# Finding the strain along [1-100] under uniaxial stress that gives NbWTe4 (P-6m2) a chosen density

The aim here is to find the strain along [1-100] under uniaxial stress at which NbWTe4 (P-6m2) has a density of 8.257 g/cm³, within 0.006 g/cm³. The density was calculated with rev-vdW-DF2 in VASP. Only the settings 0, +1, +2 and +3 % are accessible in these calculations.

We started at 0 %, which gives 8.382 g/cm³. Our value is too high. We know that stretching a crystal usually lowers its density, so the next setting to try is +2 %, and it yields 8.300 g/cm³. Fitting a straight line to the last two points gives an estimate of about +3.0 %. The next run is at the nearest available setting, +3 %, and gives 8.256 g/cm³. This is within the tolerance of the target, and the search ends here.